## Which of the crystals of space group I-4m2 that contain phosphorus has the wanted maximum zone-centre phonon frequency without LO shift

Here we search 11 crystals of space group I-4m2 that contain phosphorus for a maximum zone-centre phonon frequency without LO shift of 303 cm⁻¹, allowing 10 cm⁻¹. The calculations use PET-OMat-S in UPET and treat one candidate at a time.

The following table gives the bulk modulus for each candidate, as obtained in earlier calculations.

```
candidate	bulk modulus (GPa)
AlGa4As3P2	66
Ga2InAs2P	60
Al2Ga2InP5	75
Ga2TlP3	62
In5As2P3	54
AlB2Sb2P	85
Ga2BP3	99
Al3P2N	105
CaFeCoP2	69
In2TlP3	54
Al2TlP3	69
```

To choose among the candidates, we use a trend seen in earlier results for crystals of space group I-4m2 that contain phosphorus: those with a higher bulk modulus mostly show a higher maximum zone-centre phonon frequency without LO shift.

The first candidate is Al2TlP3, and its maximum zone-centre phonon frequency without LO shift comes out as 411 cm⁻¹. The result is above the target. We therefore choose a candidate with a lower bulk modulus, namely In5As2P3 at 54 GPa, and obtain 305 cm⁻¹. That matches the target of 303 cm⁻¹, so this is the crystal we wanted, and the search is complete after two runs.